Screening crystals of space group I4_1/amd by formation energy

Which of 9 crystals of space group I4_1/amd has a formation energy of -1.31 eV/atom, within 0.10 eV/atom? We calculate the formation energy for one candidate at a time, using PBEsol in Quantum ESPRESSO 7.5.

Earlier calculations provide a useful starting point. The table lists the mean nearest-neighbour distance of every candidate.

\begin{tabular}{lr}
\hline
candidate & mean nearest-neighbour distance (Å) \\
\hline
TiNbC2 & 2.167 \\
Ti2N & 2.030 \\
ZrSnO4 & 1.971 \\
Sc2N & 2.203 \\
TiTa & 2.808 \\
AuO2 & 2.009 \\
VWSi4 & 2.566 \\
NbO2 & 2.003 \\
TiTaC2 & 2.173 \\
\hline
\end{tabular}

For crystals of space group I4_1/amd, earlier results suggest a pattern. Where the mean nearest-neighbour distance is larger, the formation energy is mostly higher as well. We let this guide the search. The search opens with TiTa, whose formation energy turns out to be 0.06 eV/atom. Too high. To bring the value down, we move to a smaller mean nearest-neighbour distance. The next candidate is VWSi4 with 2.566 Å, and it gives -0.50 eV/atom. The last two results define a straight line. It reaches the target at a mean nearest-neighbour distance of roughly 2.216 Å, so we take Sc2N, with 2.203 Å. The result is -1.38 eV/atom. This crystal meets the target of -1.31 eV/atom. The search took three runs.